# Searching crystals of space group P-43m that contain carbon for one with the wanted maximum zone-centre phonon frequency without LO shift

I went looking among 9 crystals of space group P-43m that contain carbon for one with a maximum zone-centre phonon frequency without LO shift of 606 cm⁻¹ (tolerance 8 cm⁻¹), running UPET with PET-MAD-S 1.6 on one candidate after another. The mean atomic mass is already known for every candidate, and I list it below.

```
candidate	mean atomic mass (u)
Si4GeC3	27.6
Sn7C	105.4
Si5C3	22.1
Ti4GeC3	37.5
Nb4Ge3C	75.2
Ge5C3	49.9
Ti4Ge3C	52.7
Sn5C3	78.7
Si3SnC4	31.4
```

Earlier results for crystals of space group P-43m that contain carbon show that those with a higher mean atomic mass mostly have a lower maximum zone-centre phonon frequency without LO shift, so I used that to guide my choice.

The first crystal I calculated was Si3SnC4, which gave 829 cm⁻¹. That was too high. I tried Sn5C3 next, with a mean atomic mass of 78.7 u, which is higher, and found 502 cm⁻¹. That was too low. I tried Ge5C3 next, with a mean atomic mass of 49.9 u, which is lower, and found 610 cm⁻¹. So this one fits, and I did not need to look further.